# Choice of biaxial strain in the (100) plane for a target strain normal to the plane of CoNiGe2 (Pmc2_1)

Target: a strain normal to the plane of 2.309 % for CoNiGe2 (Pmc2_1), within 0.200 %. The biaxial strain in the (100) plane is varied, and each run is calculated with PBE in VASP. Calculations are available only at -1.5, -0.75, +0.75 and +1.5 %.

The run at +0.75 % comes first and gives −1.187 %. As the value is too low and a crystal that is stretched in a plane usually gets thinner across it, the next run uses −0.75 %. The result is 1.144 %. The last two runs, joined by a straight line, point to about −1.50 %. The nearest setting, −1.5 %, gives 2.182 %. The result is within tolerance, which ends the search after three runs.